It was to be found at which biaxial strain in the (0001) plane the volume per atom of GaSe (R3m) comes to 24.116 Å³, within 0.090 Å³. For this, calculations were run with LDA in CP2K 2026.2. Calculations are restricted to the settings -3, -1.5, 0, +1.5 and +3 %, and no others can be run.

First, a run at -3 % was made, giving 22.779 Å³. So far the value is too low. The next setting, 0 %, was picked on the side indicated by the fact that stretching a crystal usually gives it more volume, and it gave 23.675 Å³. From a straight line through the last two runs, the target is expected at about +1.5 %. The closest available setting is +1.5 %, and it gave 24.101 Å³. This lies within the tolerance, and the search was stopped after three runs.